## Finding the biaxial strain in the (0001) plane that gives ZnS (P6_3mc) a chosen minimum direct gap

The question here is at which biaxial strain in the (0001) plane the minimum direct gap of ZnS (P6_3mc) reaches 3.29 eV, within 0.01 eV. We answer it with HSE06@PBE calculations in GPAW. The atomic positions and cell shapes were relaxed in advance, using PBEsol. The available settings are limited to -1.6, -0.8, 0, +0.8 and +1.6 %.

Starting at -1.6 %, the result is 3.46 eV. The first run already used a setting at one end of the range, and its result came out too high. That leaves only the settings on one side, so the next run uses -0.8 %, which gives 3.45 eV. Still short of the target, though closer. Going further, to +0.8 %, we obtain 3.38 eV. The last step went the right way but not far enough, so we go on to +1.6 %. It gives 3.28 eV. This is close enough to the target, and no further runs are needed.

The following table gathers every run described so far, listed in the order they were made.

\begin{tabular}{lr}
\hline
strain (\%) & minimum direct gap (eV) \\
\hline
-1.6 & 3.46 \\
-0.8 & 3.45 \\
0.8 & 3.38 \\
1.6 & 3.28 \\
\hline
\end{tabular}